### Screening crystals of space group Im-3m for a prescribed shear modulus

We search 9 crystals of space group Im-3m for a shear modulus of 35 GPa within 2 GPa. The shear modulus of each candidate is calculated separately with PET-OMat-S in UPET 0.3.1.

We list the volume per atom of the candidates in the table below. The values are taken from earlier calculations.

```
candidate,volume per atom (Å³)
MnNi4Ge3,12.55
AlFe3Co4,11.57
Ga4NiIr3,13.98
NiAu4,19.45
HfAl3Co4,12.70
AgS3,17.45
Mn7Co,11.45
Al3GaCo4,11.67
Sc4AlRu3,17.13
```

For crystals of space group Im-3m, earlier results link the volume per atom to the shear modulus. Those with a larger volume per atom mostly have a lower shear modulus. The search makes use of this trend.

The search starts with NiAu4, which gives 27 GPa. The result is below the target. A smaller volume per atom is chosen next: AgS3, with 17.45 Å³, which gives 29 GPa. A linear estimate from the last two results places the target near a volume per atom of 11.45 Å³. The closest remaining candidate is Mn7Co, at 11.45 Å³, which gives 34 GPa. This value is within the tolerance. The search ends with this crystal, after three runs.